Searching crystals of four elements for a wanted volume per atom

We search 14 crystals of four elements for a volume per atom of 10.062 Å³, within 0.700 Å³, using vdW-DF-C09 calculations in SIESTA, one candidate after another.

Below, the known mean atomic mass of each candidate is listed:

| candidate | mean atomic mass (u) |
|---|---|
| GaGe2SbSe5 (P3m1) | 81.29 |
| NiGeP2Se6 (C2) | 66.71 |
| AlGa3PN3 (P3m1) | 38.64 |
| ReMoSe2S2 (P3m1) | 84.04 |
| CsKZnSe2 (P-4m2) | 79.07 |
| AlInSbAs (R3m) | 84.62 |
| In8SbAs2P5 (R3m) | 84.06 |
| YAl3P3N (Cm) | 34.60 |
| AlGa3AsN3 (P3m1) | 44.14 |
| CoCuAuSn (P3m1) | 109.54 |
| Sr2HfTiO6 (P4/mmm) | 49.76 |
| CdMoSnO6 (P312) | 47.01 |
| Sr2CuS2O (Immm) | 53.15 |
| Mg6ZnCdO8 (P2/m) | 28.23 |

To pick the next candidate, we use a trend seen in earlier results for crystals of four elements: a higher mean atomic mass mostly comes with a larger volume per atom. The search begins with NiGeP2Se6, whose volume per atom is 22.866 Å³. Since the result is too high, we pick a crystal with a lower mean atomic mass, namely YAl3P3N (34.60 u), and get 19.676 Å³. With the value above the target, Mg6ZnCdO8 is chosen for its lower mean atomic mass of 28.23 u. It yields 10.031 Å³. This crystal matches the target of 10.062 Å³ within the tolerance, so it is the one we were looking for.